## Target in-plane stress for Si3N4 (P31c): search over the biaxial strain in the (0001) plane

For Si3N4 (P31c), the biaxial strain in the (0001) plane is to be found at which the in-plane stress comes to −2.154 GPa, with a tolerance of 0.500 GPa. The runs are done with PET-OMat-S in UPET. The runs are restricted to -1, -0.5, +0.5 and +1 %.

The search is started at +1 %, where 4.452 GPa results.
It is known that more stretching needs more tensile stress. With the current value too high, the search was therefore moved to +0.5 %, which gave 2.220 GPa.
From a straight line through the last two results, the target is expected near −0.48 %. The run is made at −0.5 % and gives −2.403 GPa.
This result is accepted, as it falls within the tolerance of the target. The search required three runs.